Which of these 14 crystals that contain phosphorus has a longitudinal speed of sound of 7.943 km/s, within 0.200 km/s? Each candidate is calculated in turn, with PET-OMat-S in UPET 0.3.1. The table lists the mean nearest-neighbour distance of each candidate. The values come from earlier calculations.

| candidate | structure | mean nearest-neighbour distance (Å) |
|---|---|---|
| GeSnAsP | Cm | 2.563 |
| In7As6P | R3 | 2.647 |
| AlInAsP | Pmm2 | 2.475 |
| SrCaZn4P4 | C2/m | 2.560 |
| Ga5InP6 | P3m1 | 2.393 |
| AlGa3Sb2P6 | P1 | 2.427 |
| AlGa2B2P5 | R3m | 2.146 |
| Ga5InAs3P3 | P31m | 2.440 |
| Co2PCl | P-4m2 | 2.218 |
| VCrP2 | P-3m1 | 2.347 |
| Al3SbAsP | Cm | 2.462 |
| Al5GaAs3P3 | P3m1 | 2.414 |
| Al2AsP | R3m | 2.410 |
| AlB3As2P2 | Fmm2 | 2.076 |

Earlier results for crystals that contain phosphorus show a trend. Those with a larger mean nearest-neighbour distance mostly have a lower longitudinal speed of sound. This guides the choice.

The search begins with SrCaZn4P4, whose longitudinal speed of sound is 5.301 km/s.

Since the result is too low, the next candidate has a smaller mean nearest-neighbour distance. This is Co2PCl, with 2.218 Å. Its result: 4.704 km/s.

For Co2PCl the value went the wrong way. The rule of thumb failed here. The mean nearest-neighbour distance is not the only factor. The search continues. Since the result is too low, the next candidate has a smaller mean nearest-neighbour distance. This is AlB3As2P2, with 2.076 Å. Its result: 7.922 km/s.

This is the crystal that was sought.